Finding the isotropic strain that gives GaSb (zinc blende) a target pressure

Using the unnamed code at the PBE level, we search for the isotropic strain that brings the pressure of GaSb (zinc blende) to −1.2 GPa within 0.2 GPa. Runs are available at -3, -2.5, -2, -1.5, -1, -0.5, +0.5, +1, +1.5, +2, +2.5 and +3 % and at no intermediate values.

Initially, at −2.5 %, the value is 4.1 GPa.

At this stage the result is too high. It is known that compressing the lattice raises the pressure. The search therefore moves to −1 %, which yields 1.5 GPa.

A straight line through the last two runs reaches the target near +0.56 %. The nearest available setting, +0.5 %, gives −0.6 GPa.

From a straight line through the two latest results, the target lies near +0.93 %. We use +1 %, the closest setting, and obtain −1.2 GPa.

This lies within the tolerance of the target, so the search ends after four runs.